Tuning the minimum direct gap of Mg6ZnS7 (R-3m) through the strain along [0001] under uniaxial stress

To find the strain along [0001] under uniaxial stress that gives Mg6ZnS7 (R-3m) a minimum direct gap of 2.221 eV (within 0.005 eV), I ran SIESTA 5.4.2 with PBEsol at several settings. Keep in mind that the settings are limited to -2, -1, 0, +1 and +2 %.

The first run, at 0 %, gave 2.278 eV. The value was too high. With one point I didn't know the direction, so I tried +1 %. That gave 2.252 eV. A straight line through the two latest results hits the target near +2.2 %. The nearest setting is +2 %, and there the result was 2.220 eV. This lies within the tolerance of the target. The search took three runs.